The task: find the biaxial strain in the (0001) plane that gives AuGe2SbTe5 (P3m1) an in-plane stress of 1.284 GPa, within 0.100 GPa. We use rev-vdW-DF2 in VASP. Only the settings -2, -1, +1 and +2 % are available for a run, and the search stays within them.

At -2 %, the first calculation yields -1.183 GPa.
So far the value is too low. We know that more stretching needs more tensile stress. This points to -1 % as the next setting, and it yields -0.575 GPa.
Drawing a straight line through the last two results, we expect the target at about +2.1 %. The closest setting we can use is +2 %, which yields 1.283 GPa.
The result falls within the tolerance, which completes the search.